Goal for BaSrHf2O6 (P4/mmm): find the biaxial strain in the (001) plane at which its density reaches 7.940 g/cm³, within 0.020 g/cm³. We calculate this with PBEsol in VASP 6.6.1. The available settings are limited to -1.5, -0.75, 0, +0.75 and +1.5 %, and the answer must be sought among these.

We started at 0 % and got 8.044 g/cm³.

The value so far is too high. Since stretching a crystal usually lowers its density, the next run uses +1.5 %, which gives 7.858 g/cm³.

Drawing a straight line through the last two points puts the target near +0.84 %. So next is +0.75 %: 7.951 g/cm³.

This falls within the tolerance of the target, and the search ends after three runs.

For the record, every run described so far is listed below in the order it was done.

| strain (%) | density (g/cm³) |
|---|---|
| 0 | 8.044 |
| 1.5 | 7.858 |
| 0.75 | 7.951 |